Which biaxial strain in the (11-20) plane gives Mg2ZnCdO4 (P3m1) the wanted in-plane stress

I looked for the biaxial strain in the (11-20) plane that brings the in-plane stress of Mg2ZnCdO4 (P3m1) to 3.575 GPa, within 0.300 GPa, using PBEsol in the unnamed code and trying one setting after another. Bear in mind that the calculations can be set up at -2, -1, +1 and +2 % and at no other settings.

I started at −1 % and got −1.515 GPa.

Since the value was too low and more stretching needs more tensile stress, the sensible next step was +2 %. It gave 3.476 GPa.

Since this lies within the tolerance, the search was complete after two runs.